Searching point defects in crystals that contain selenium for a chosen change in volume per atom

Here is our question. Which of 12 point defects in crystals that contain selenium has a change in volume per atom of -1.93 %, within 0.20 %? We calculate the change in volume per atom for one candidate at a time, using SevenNet-l3i5+D3(BJ) in SevenNet. Before we start, let us look at what is known. Earlier calculations provide the distance to the site's neighbours of each candidate. The table lists them.

```
candidate    crystal structure                      defect  mean distance to neighbours (Å)
Mg3SeS2                   P3m1  In-doped, cell of 24 atoms                           2.5594
Zn4Hg4SeS7                P3m1                    14.3% Bi                           3.0231
Hf2Se3S                   P3m1  Ta-doped, cell of 24 atoms                           2.5595
GaIn3TeSe3                P3m1   I-doped, cell of 32 atoms                           2.8330
W4SeS7                      Pm                     7.14% P                           2.4095
Cu2HgSiSe4                 I-4  Bi-doped, cell of 32 atoms                           2.7416
Sn2Se3S                   P3m1   N-doped, cell of 24 atoms                           2.1909
Mo4Te4Se3S                P3m1  Bi-doped, cell of 36 atoms                           2.8870
HgCdSe2                  P-4m2                      25% Bi                           2.8259
SbAs5Te7Se2               P3m1   S-doped, cell of 45 atoms                           2.5153
W2Mo2Se7S                   Pm  As-doped, cell of 24 atoms                           2.5421
Ga2In2Se3S                P3m1                    16.7% As                           2.4284
```

For point defects in crystals that contain selenium, a larger distance to the site's neighbours mostly goes with a larger change in volume per atom. Earlier results show this. It helps us pick the next candidate. First we calculate Zn4Hg4SeS7 with 14.3% Bi. The result is 3.93 %. The value lies above the target. The next candidate should have a smaller distance to the site's neighbours. Ta-doped Hf2Se3S has 2.5595 Å, and it gives -1.98 %. Here we have found the crystal we were looking for. No more candidates need checking.